At which biaxial strain in the (110) plane does the in-plane stress of LaYCu2Sb4 (P4mm) reach 0.988 GPa, within 0.200 GPa? This section answers the question with SevenNet-l3i5 calculations in SevenNet. Calculations are available at -2.4, -1.2, +1.2 and +2.4 % and at no other settings.

At −1.2 %, the first run gives a value of −1.170 GPa. We know that more stretching needs more tensile stress. With the current value too low, this points to +2.4 % as the next setting, which gives 1.988 GPa. The last two runs define a straight line, which crosses the target at about +1.3 %. At +1.2 %, the nearest available setting, the result is 1.038 GPa. Since this is close enough to 0.988 GPa, the search is complete.